**Setting the uniaxial stress of W3MoO12 (I4mm) through the strain along [100] under uniaxial stress**

Which strain along [100] under uniaxial stress brings the uniaxial stress of W3MoO12 (I4mm) to −6.1 GPa within 1.0 GPa? PET-OMAD-S runs in UPET 0.3.1 decide it. Settings other than -2.4, -1.2, +1.2 and +2.4 % cannot be run.

At +2.4 % the result is 10.6 GPa.
The result so far is too high, and more stretching needs more tensile stress. +1.2 % is therefore next and gives 5.4 GPa.
By a linear estimate the target lies at about −1.5 %. Next run at −1.2 %, the nearest setting: −5.7 GPa.
This lies within tolerance. No further runs are needed.